The share of N replaced by C at which HfN (rock salt) reaches a given density of states near the Fermi level

At which share of N replaced by C does the density of states near the Fermi level of HfN (rock salt) reach 0.187 states/eV per atom, within 0.010 states/eV per atom? Calculations with r2SCAN+rVV10 in VASP 6.6.1 answer this. All structures had been relaxed with PBE first. That is a different method from the one used here. We can run the calculation at 0, 25, 50, 75 and 100 % only.

We begin at 25 % and get 0.252 states/eV per atom. This is above the target. With only one run, the direction is unclear. So we also run at 75 %. The result is 0.160 states/eV per atom. From the last two runs, a straight line puts the target at about 60 %. The nearest setting is 50 %. There we get 0.210 states/eV per atom. No setting meets the target. The settings 50 % and 75 % are neighbours, and 0.187 states/eV per atom lies between their results. Neither is close enough. The nearest is 50 %, which gives 0.210 states/eV per atom. Linear interpolation puts the target at about 62 %.